Screening crystals of four elements for a target volume per atom

The aim is to find, among 13 crystals of four elements, one with a volume per atom of 31.7 Å³ within 0.8 Å³. Candidates are calculated one by one using PBE in GPAW. The table below gives the known mean atomic mass of every candidate.

| candidate | structure | mean atomic mass (u) |
|---|---|---|
| GaGeBiSe4 | I-4m2 | 95 |
| RbKPd3Te4 | Fdd2 | 106 |
| Ti6V3WSi6 | P312 | 50 |
| ZrHfNb2O8 | P422 | 49 |
| ScMn6Ge2Sn4 | P6/mmm | 77 |
| La2AlPtSn2 | Imm2 | 123 |
| TiCoNiMo | F-43m | 65 |
| K2MoBr3Cl3 | R3m | 58 |
| MnCr3GaSn | P4mm | 67 |
| Sr2ZrSnS6 | P-3m1 | 58 |
| Ba2CaSn3O9 | Amm2 | 54 |
| ZrAl2PbO6 | P4/mmm | 45 |
| Cs2GePbI6 | P4/m | 131 |

In earlier results for crystals of four elements, crystals whose mean atomic mass is higher mostly have a volume per atom that is larger as well. This trend steers the search.

The first candidate is ZrHfNb2O8, with a calculated volume per atom of 11.1 Å³.

Too low. The next choice is RbKPd3Te4, whose mean atomic mass of 106 u is higher, and it yields 32.0 Å³.

As this falls within the tolerance, the search ends with this crystal after two runs.